Volume per atom of ZrSnPb2O6 (I4mm) as a function of biaxial strain in the (001) plane, and where it meets the target

At what biaxial strain in the (001) plane does the volume per atom of ZrSnPb2O6 (I4mm) come to 14.77 Å³, within 0.01 Å³? The runs below, done with MACE-MPA-0 in MACE, answer this. I should say that runs are possible at -0.5, 0, +0.5 and +1 % and at nothing in between.

I started at 0 %, which gave 14.69 Å³. The value so far is too low. Since stretching a crystal usually gives it more volume, the next setting belongs on the side that corrects this, so I tried +1 %, which gives 14.86 Å³. The linear estimate from the two latest runs is about +0.47 %. At +0.5 %, the nearest setting available, the result was 14.77 Å³. This result is close enough to 14.77 Å³, so no further runs are needed. The search took three runs in total.